**Finding the strain along [1-100] under uniaxial stress that gives Si3N4 (P31c) a chosen minimum direct gap**

At what strain along [1-100] under uniaxial stress does Si3N4 (P31c) reach a minimum direct gap of 4.65 eV, to within 0.01 eV? Calculations with PBEsol in the unnamed code answer this. The runs are restricted to -3, -2, -1 and 0 %. No other settings can be used.

At 0 %, the first value obtained is 4.61 eV. The first run used the setting at one end of the range, and its value came out too low. That leaves only the settings on one side, so −1 % is tried next. It gives 4.66 eV. This meets the target of 4.65 eV within the tolerance, so no further runs are needed.